Search over 14 crystals that contain iron. Target density of states near the Fermi level: 0.31 states/eV per atom within 0.03 states/eV per atom. Each candidate is a separate PBEsol calculation in Quantum ESPRESSO.

Table of mean nearest-neighbour distances, one per candidate, from earlier calculations:

```
candidate,mean nearest-neighbour distance (Å)
Fe3Co2Ni (P4/mmm),2.421
FeSn (P2_13),2.581
FePt3 (Cu3Au type),2.726
FeCo (Pmm2),2.412
FeCoPd (Pmm2),2.477
MnFeNi3Pd3 (P4mm),2.513
NbFeSn2O6 (P4/mmm),2.082
V2CrFe (P4/mmm),2.465
FeNiB (Fmmm),2.108
FeCo2Pd3 (Pmm2),2.540
Mn3Fe4 (R-3m),2.388
CaFe2GeO6 (Fm-3m),2.011
FeRhGe (P-62m),2.459
NbFePb2O6 (P4/mmm),2.108
```

For crystals that contain iron, earlier results link mean nearest-neighbour distance and density of states near the Fermi level. A larger mean nearest-neighbour distance mostly means a higher density of states near the Fermi level. The next candidate is chosen on that basis.

Starting candidate: CaFe2GeO6, with 0.22 states/eV per atom. Too low. So the next pick has a larger mean nearest-neighbour distance. FeNiB, with 2.108 Å, gives 0.80 states/eV per atom. By a straight line through the last two points, the target lies at a mean nearest-neighbour distance of about 2.026 Å. The next pick is NbFeSn2O6 (2.082 Å), which gives 0.32 states/eV per atom. This crystal fits. The search is complete after three runs.